## A target formation energy among crystals of four elements

Question: which of 15 crystals of four elements has a formation energy of -2.04 eV/atom, within 0.10 eV/atom? We calculate the formation energy with r2SCAN in VASP, one candidate at a time. From earlier calculations, the mean nearest-neighbour distance of each candidate is already known:

```
candidate    structure  mean nearest-neighbour distance (Å)
MgIn2SnAs4          P1                                2.610
InCu3AuBi        P-6m2                                2.604
Sc2AlInO6           Cm                                1.979
AlGa2In3As6         Cm                                2.516
CaHfAl2O6          R32                                1.929
La3Lu4ScS12         Pm                                2.663
Si2GeSnO8          P-1                                1.806
CaMgNF           I-4m2                                2.248
LaNbSn2O6       P4/mmm                                2.243
Cd5Hg3SeS7        P3m1                                2.561
BaSrHf2O6       P4/mmm                                2.229
HfSi2GeO8           P3                                1.650
TaNb2VO10         Amm2                                1.811
Si2SnPbO8         Cmmm                                1.843
ScAlIn4N6           Pm                                2.216
```

Earlier results on crystals of four elements link the two properties. Where the mean nearest-neighbour distance is larger, the formation energy is mostly higher as well, and this guides which candidate to try.

Starting with HfSi2GeO8, we get a formation energy of -2.82 eV/atom.

Too low. So next a crystal with a larger mean nearest-neighbour distance: Si2SnPbO8, whose mean nearest-neighbour distance is 1.843 Å. It gives -2.00 eV/atom.

That matches the target of -2.04 eV/atom, so this crystal is the one, found after two runs.